Screening crystals that contain barium for a given value of entropy at 298 K

Which of 14 crystals that contain barium has an entropy at 298 K of 58.22 J/(K·mol of atoms), within 1.00 J/(K·mol of atoms)? The entropy at 298 K is calculated with PET-OMAD-S in UPET, one candidate at a time. Earlier calculations give the following mean nearest-neighbour distance for each of the candidates.

| candidate | mean nearest-neighbour distance (Å) |
|---|---|
| BaLiAs (P6_3/mmc) | 2.91 |
| Ba3PbF8 (Pm-3m) | 2.61 |
| BaHI (P4/nmm) | 2.94 |
| BaSr (CsCl type) | 4.16 |
| Ba2Mg4Sb3As (Cm) | 2.92 |
| BaZnAsF (P4/nmm) | 2.59 |
| Ba2NbAlO6 (Fm-3m) | 2.14 |
| Ba2Mg4SbAs3 (Cm) | 2.83 |
| Ba2RuH6 (Fm-3m) | 1.97 |
| BaCl2 (fluorite) | 3.14 |
| BaAgBi (P6_3/mmc) | 3.11 |
| BaLiSb (P6_3/mmc) | 3.08 |
| BaFe2As2 (I4/mmm) | 2.51 |
| BaMoO4 (I4_1/a) | 1.93 |

In earlier results for crystals that contain barium, a higher entropy at 298 K is mostly found together with a larger mean nearest-neighbour distance. This helps in picking the next candidate.

1. Starting with BaZnAsF, the calculation gives 37.22 J/(K·mol of atoms).
2. The result lies below the target. The next candidate therefore has a larger mean nearest-neighbour distance: BaSr, at 4.16 Å, which gives 58.78 J/(K·mol of atoms).

This matches the target of 58.22 J/(K·mol of atoms), so the search stops with this crystal.